Si3N4 (P31c): in-plane stress against biaxial strain in the (11-20) plane

We look for the biaxial strain in the (11-20) plane at which Si3N4 (P31c) has an in-plane stress of -2.63 GPa. A deviation of up to 0.50 GPa is accepted. Each run is a MACE-MPA-0 calculation with MACE 0.3.16. Runs are only possible at -1, -0.5, +0.5 and +1 %.

We start at -1 %. The result is -4.75 GPa. The search stands at a value that is too low. It is known that more stretching needs more tensile stress. Following that, the next setting is -0.5 %. It gives -2.35 GPa. That is close enough to -2.63 GPa. We stop after two runs. For exactly -2.63 GPa, interpolation gives a setting of about -0.558 %.